The aim is to find the strain along [0001] under uniaxial stress at which the band gap of Sc3BiO6 (R3) reaches 2.957 eV, to within 0.004 eV. This is determined from calculations with PBEsol in SIESTA 5.4.2. Calculations are available only at 0, +0.5, +1 and +1.5 %.

Starting at +1 %, the result is 2.928 eV. The result falls short of the target, and a second point is needed to see which way to go. At 0 % the value is 2.868 eV. The last two runs, joined by a straight line, reach the target at approximately +1.48 %. The next run is therefore at +1.5 %, which gives 2.954 eV. As this is within the tolerance around the target, the search ends.